This section traces a search for the strain along [001] under uniaxial stress at which the density of B3AsO6 (C2) equals 3.184 g/cm³, within 0.005 g/cm³, based on LDA calculations performed in VASP. Calculations are available only at the following settings: 0, +1, +2 and +3 %.

The search opens with a run at 0 %, which gives 3.286 g/cm³. The current value is too high, and the physics offers a clear guide here: stretching a crystal usually lowers its density. Following this, the search turns to +1 %, where the value is 3.249 g/cm³. A linear estimate from the last two results places the target near +2.8 %. We therefore run at +3 %, the closest available setting, and obtain 3.183 g/cm³. With the result now inside the tolerance, the search ends. It required three runs in all.